Sought is a crystal among 9 cadmium-doped crystals whose substitution energy is 6.9 eV (within 0.1 eV). Candidates are calculated one after the other with PET-OMat-S, using UPET.

The change in volume per atom of each candidate, known from earlier calculations, is listed in the table below.

\begin{tabular}{lrrr}
\hline
candidate & crystal structure & defect & change in volume (\%) \\
\hline
ScGa2InO6 & R3 & Cd-doped, cell of 40 atoms & 2.572 \\
Al4InSb5 & R3m & Cd-doped, cell of 30 atoms & 0.970 \\
Ga5InP6 & P3m1 & Cd-doped, cell of 36 atoms & 1.314 \\
Sr3AlO4F & I4/mcm & Cd-doped, cell of 36 atoms & 4.598 \\
GaPt5P & P4/mmm & Cd-doped, cell of 28 atoms & 1.096 \\
NbAl3 & I4/mmm & Cd-doped, cell of 36 atoms & 0.989 \\
InHgAsSe & R3m & Cd-doped, cell of 28 atoms & -0.213 \\
InCuSe2 & I-42d & Cd-doped, cell of 32 atoms & -0.302 \\
GaIn2P3 & I-4m2 & Cd-doped, −1\% biaxial strain in the (001) plane, cell of 30 atoms & 0.781 \\
\hline
\end{tabular}

Among cadmium-doped crystals, a larger change in volume per atom has mostly been found together with a higher substitution energy in earlier results. The choice of the next candidate was guided by this.

For Cd-doped Al4InSb5, the first candidate, a substitution energy of 0.5 eV is calculated. With the result below the target, Cd-doped Sr3AlO4F is calculated next, as its change in volume per atom of 4.598 % is larger. This yields 6.9 eV. The search is complete at this point. The crystal sought is this one, found after two runs.